## A chosen band gap for SnS2 (P6_3mc), reached by varying the strain along [0001] under uniaxial stress

The target for SnS2 (P6_3mc) is a band gap of 1.01 eV, within 0.01 eV. The setting to find is the strain along [0001] under uniaxial stress, and rev-vdW-DF2 calculations in Quantum ESPRESSO 7.5 are used for it. Calculations can be done at 0, +0.5, +1 and +1.5 % and at no other setting.

The first run, at 0 %, gives 0.98 eV. We started at the end of the range, and the result came out too low. That leaves settings on one side only. Next is +1 %, which gives 1.05 eV. A linear estimate from the last two points puts the target near +0.43 %. We run the closest available setting, +0.5 %, and get 1.02 eV. Good enough. The search is finished.

The table below lists every run so far, earliest first.

| strain (%) | band gap (eV) |
|---|---|
| 0 | 0.98 |
| 1 | 1.05 |
| 0.5 | 1.02 |